This search finds the biaxial strain in the (0001) plane that brings the Fermi velocity of ScVAs2 (R-3m) to 2.070 ×10⁵ m/s, with a tolerance of 0.008 ×10⁵ m/s. All runs were done with PBE in SIESTA. Structural relaxation was done separately, with PBEsol, ahead of the calculations reported here. For this question, the choice is limited to -1.6, -0.8, 0, +0.8 and +1.6 %, since those are the only settings at which runs are possible.

We start at 0 %. This gives 2.051 ×10⁵ m/s. The value is below the target. With only one point we cannot tell the direction, so we try -1.6 %, which gives 1.999 ×10⁵ m/s. Fitting a straight line to the last two runs gives about +0.58 %. The nearest available setting, +0.8 %, yields 2.092 ×10⁵ m/s. No setting meets the tolerance. The target of 2.070 ×10⁵ m/s lies between the results for 0 % and +0.8 %, which are neighbours among the available settings, but neither is close enough. The closest is 0 %, at 2.051 ×10⁵ m/s. A straight line between the two results reaches the target at about +0.37 %.